For BaSrTi2O6 (I4mm), the biaxial strain in the (001) plane is sought at which the minimum direct gap comes to 2.291 eV, within 0.010 eV. Each run is a calculation with r2SCAN in GPAW. The set of settings at which calculations were possible is limited to -2.4, -1.2, 0, +1.2 and +2.4 %.

A first run is made at 0 %, giving 2.242 eV.
This falls below the target. A second calculation, at -2.4 %, is needed to determine the direction of change, and it gives 2.337 eV.
The last two results, joined by a straight line, indicate a setting of about -1.2 %. The next run uses the closest available value, -1.2 %, and gives 2.289 eV.
Since this agrees with the target of 2.291 eV to within the tolerance, the search concludes after three runs.